Out of 11 crystals that contain selenium, one is sought whose band gap equals 4.2 eV within 0.1 eV. The band gap is computed candidate by candidate with G0W0@PBE in VASP 6.6.1. The crystal structures were relaxed beforehand with PBEsol. The following table gives the known mean atomic mass of each candidate.

| candidate | structure | mean atomic mass (u) |
|---|---|---|
| KLiSe2 | P6_3/mmc | 51.0 |
| LaYSe3 | P3m1 | 92.9 |
| Pb4SeS3 | Pm-3m | 125.5 |
| BaLi2Se2 | I4/mmm | 61.8 |
| Mg3Se2S | P3m1 | 43.8 |
| Sr2PtSeO6 | C2/m | 54.5 |
| Zn3TeSeS | P3m1 | 72.5 |
| Mg2Hg2Se3S | Fmm2 | 89.8 |
| GaTlTeSe | Ima2 | 120.2 |
| Zn3SeS2 | P3m1 | 56.5 |
| BaLi4Se2I2 | P4/mmm | 64.1 |

For crystals that contain selenium, the band gap has mostly decreased as the mean atomic mass increased in earlier results. The choice of the next candidate follows this pattern.

The first candidate is KLiSe2. Its band gap comes out as 1.5 eV.

The result is below the target. Moving to a lower mean atomic mass leads to Mg3Se2S, whose mean atomic mass is 43.8 u. The calculation gives 4.2 eV.

This is the crystal that was looked for. No further candidate needs to be examined.